This study addressed the pressure required for a lattice parameter c of 12.998 Å in SiGe (P3m1), within 0.010 Å. The lattice parameter c was calculated with PBE using VASP 6.6.1. Only the settings 0, 1, 2 and 4 GPa were available for the calculations.

The search began at 1 GPa, which gave 12.938 Å. Because pressure usually shortens the lattice parameters and the last result was too low, the search proceeded to 0 GPa. This run gave 12.995 Å. The result was accordingly accepted as matching the target of 12.998 Å, and the search was stopped.